# Screening crystals with the hcp structure by minimum optical phonon frequency

Goal: a minimum optical phonon frequency of 188.35 cm⁻¹, within 5.00 cm⁻¹, among 12 crystals with the hcp structure. Method: PET-OMat-S in UPET, applied to one candidate after another.

Earlier calculations give the mean nearest-neighbour distance of each candidate. The table lists these values.

| candidate | mean nearest-neighbour distance (Å) |
|---|---|
| Sc | 3.21 |
| Sm | 3.63 |
| Pt | 2.79 |
| Gd | 3.56 |
| Pd | 2.78 |
| Ru | 2.66 |
| Lu | 3.43 |
| Ir | 2.73 |
| Co | 2.47 |
| Li | 3.04 |
| Mg | 3.17 |
| Hf | 3.13 |

Earlier results for crystals with the hcp structure show a trend. Those with a larger mean nearest-neighbour distance mostly have a lower minimum optical phonon frequency. We use this to guide the choice.

We start with Li. The result is 122.58 cm⁻¹.

Too low. The next choice is Ru, whose mean nearest-neighbour distance is smaller, at 2.66 Å. Its result is 190.32 cm⁻¹.

This is the crystal we were looking for. Its result matches the target, 188.35 cm⁻¹.